Using PET-OMat-S in UPET, I searched for the biaxial strain in the (0001) plane that gives ZnHgSeS (R3m) a density of 6.33 g/cm³, within 0.02 g/cm³. The available settings are -1.5, 0, +1.5 and +3 %, and I have no runs between them.

My first run is at 0 % and yields 6.21 g/cm³. The last result was too low. Since stretching a crystal usually lowers its density, the target lies toward −1.5 %, and that run gave 6.33 g/cm³. With this, the search is done. The result is within the tolerance, and it took two runs.